This section concerns the share of Cd replaced by Zn needed for the density of CdO (rock salt) to reach 7.4 g/cm³, within a tolerance of 0.1 g/cm³. I ran optB88-vdW calculations in SIESTA at successive settings. Calculations can be carried out only at the following settings: 0, 25, 50, 75 and 100 %.

The first run, at 0 %, gave 8.0 g/cm³. Starting from an extreme setting gave a value that was too high. With every remaining setting on one side, 25 % was tried next, and the result was 7.7 g/cm³. The last two runs, joined by a straight line, point to about 50 %. At 50 %, the closest available setting, I obtained 7.4 g/cm³. This is close enough to 7.4 g/cm³ to fall within the tolerance, so no further runs were needed.